**Finding a minimum direct gap match among crystals that contain oxygen**

Target: minimum direct gap of 2.02 eV, tolerance 0.20 eV, among 11 crystals that contain oxygen. Minimum direct gap is computed per candidate, using PBEsol+D3(BJ) in GPAW. Geometry came from a prior PBE relaxation. Available beforehand: mean atomic mass for every candidate.

\begin{tabular}{lrr}
\hline
candidate & structure & mean atomic mass (u) \\
\hline
KBe2BCl2O3 & R32 & 20.76 \\
Ba3Mg2CdB3O9F3 & R3 & 38.40 \\
SiO2 & P4\_12\_12 & 20.03 \\
Cs6Cl4O & R-3c & 86.84 \\
KBe2BO3F2 & R32 & 17.10 \\
BaCO3 & Pnma & 39.47 \\
Au2BiAsO8 & C2 & 67.15 \\
Rb2SnO2 & P2\_12\_12\_1 & 64.33 \\
AlGaIn2O6 & P-6m2 & 42.23 \\
MgZnCd2O4 & Pm & 47.31 \\
Mg2In2O5 & C2/m & 39.80 \\
\hline
\end{tabular}

Among crystals that contain oxygen, earlier results link a higher mean atomic mass to a smaller minimum direct gap in most cases. The search uses this to pick the next candidate. MgZnCd2O4 is run first and gives 0.42 eV. Result too low. Next candidate KBe2BCl2O3, mean atomic mass 20.76 u, lower than before. Result 5.57 eV. From a linear estimate, the target lies at a mean atomic mass of about 39.06 u. BaCO3 has 39.47 u and yields 4.22 eV. This is too high, so a crystal with a higher mean atomic mass comes next: AlGaIn2O6, whose mean atomic mass is 42.23 u. It gives 1.84 eV. This crystal meets the target within tolerance. The search stops here.